Task: among 12 films with (11-20) faces, find one with an ionisation energy of 4.652 eV to within 0.100 eV. Candidates are calculated one after another with PBEsol+D3(BJ) in SIESTA. The structures used here were relaxed with PBEsol first.

The table below gives the band gap of each candidate, taken from earlier calculations.

```
candidate	crystal structure	film	band gap (eV)
KSr2AsI2(11-20)	P-6m2	9.0 Å	0.910
ZnCdTe2(11-20)	R3m	4.4 Å	2.492
ZnSiCS(11-20)	R3m	8.2 Å	0.714
In5As2P3(11-20)	R3m	8.4 Å	1.234
AlGaO3(11-20)	R3c	7.3 Å	2.221
NaAlO2(11-20)	R-3m	5.7 Å	3.751
In5Sb3AsP(11-20)	R3m	6.7 Å	0.309
AlIn4As5(11-20)	R3m	8.5 Å	1.144
InGaZnO4(11-20)	R3m	6.6 Å	1.688
Ga2AsP(11-20)	R3m	5.9 Å	0.228
K4ZnAs2(11-20)	R-3m	11.4 Å	0.613
AlP(11-20)	wurtzite	13.5 Å	1.657
```

Among films with (11-20) faces, a larger band gap mostly goes with a higher ionisation energy in earlier results. We use that to guide the choice.

1. InGaZnO4(11-20) goes first and gives 6.377 eV.
2. The last result is above the target, so the search moves to a smaller band gap. In5Sb3AsP(11-20), with 0.309 eV, gives 4.722 eV.

That settles it: this is the crystal we were looking for.